Reaching a target change in volume per atom in PbBiSbTe4 (I-4m2) by varying the pressure

The question: at which pressure does the change in volume per atom of PbBiSbTe4 (I-4m2) reach -2.6 %, within 0.3 %? Calculations with PET-OMat-S in UPET 0.3.1 answer it. Only the settings 1, 2, 3 and 4 GPa are open to us.

The first run, at 3 GPa, gives -6.7 %. The value lies below the target. One point does not fix the direction. So we try 1 GPa next, which gives -2.6 %. The target was -2.6 %. This result lies within the tolerance, so we stop after two runs.